This section asks which biaxial strain in the (111) plane gives Hf2SiN4 (spinel) a mean nearest-neighbour distance of 1.953 Å, within 0.001 Å. Each run is an r2SCAN calculation in VASP. We can run calculations at 0, +1, +2 and +3 %, and at no other settings.

The first run, at 0 %, gives 1.928 Å. So far the value is too low. Since stretching a crystal usually moves its atoms apart, the next run moves to the side that this points to, with +2 %, and gives 1.945 Å. From a linear estimate based on the last two runs, the target lies at about +2.9 %. Running at +3 %, the nearest available setting, yields 1.953 Å. This is close enough to the target of 1.953 Å, within the tolerance, and the search ends after three runs.